The density of BaS (rock salt) was to be brought to 4.29 g/cm³, within 0.01 g/cm³, by choosing the biaxial strain in the (001) plane. Each run used r2SCAN in GPAW. Runs were possible only at -1, -0.5, 0, +0.5 and +1 %.

Run 1 was made at 0 % and gave 4.21 g/cm³. It is known that stretching a crystal usually lowers its density. Because the current value was too low, −1 % was chosen next. It gave 4.29 g/cm³. This was close enough to 4.29 g/cm³ to end the search. In total it took two runs.